The aim is to find the biaxial strain in the (10-10) plane at which YScAl2O6 (P-3m1) has a minimum direct gap of 4.199 eV, to within 0.006 eV. Each trial setting is calculated with PBE using CP2K. Runs are available at -0.5, 0, +0.5 and +1 % and at no other settings.

The first run, at +1 %, gives 4.074 eV.

With the starting setting at the edge of what is available and its result below the target, the search can only proceed in one direction. It moves to 0 %, where the calculation returns 4.157 eV.

A straight line through the last two runs reaches the target at about −0.51 %. The nearest available setting is −0.5 %, which gives 4.195 eV.

That is within the tolerance, and the search stops here, after three runs in total.